Finding the pressure at which TaAgW3 (Cm) reaches a chosen mean nearest-neighbour distance

The task is to find the pressure at which TaAgW3 (Cm) has a mean nearest-neighbour distance of 2.726 Å, to within 0.001 Å, using calculations with SevenNet-l3i5 in SevenNet 0.13.0. The calculations in this exercise can only be run at the following settings: 0, 2.5, 5 and 7.5 GPa.

Our first run is at 0 GPa, and it comes out at 2.740 Å. Since the value is too high and pressure usually brings the atoms closer together, there is no need to test settings on the other side. The next run, at 2.5 GPa, produces 2.732 Å. The linear estimate based on the last two runs is about 4.4 GPa. Since 5 GPa is the nearest setting we have, we run there and find 2.725 Å. That is close enough to the target of 2.726 Å, and the search stops after three runs.